HfNb4N5 (I4/mmm): the pressure required for a given lattice parameter c

The pressure at which the lattice parameter c of HfNb4N5 (I4/mmm) reaches 22.1951 Å, within 0.0200 Å, was determined by calculations with PET-OMAD-S in UPET. The answer has to be looked for among 0, 3, 6 and 12 GPa, since runs are possible at these settings only.

A value of 22.2770 Å was obtained from the first run, at 0 GPa. Because the result so far was too high and pressure usually shortens the lattice parameters, 6 GPa was chosen next. It gave 22.1094 Å. A straight line through the last two results gives about 2.9 GPa for the target. The nearest available setting is 3 GPa, which gave 22.1927 Å. The target of 22.1951 Å is met within the tolerance, so no further runs were needed.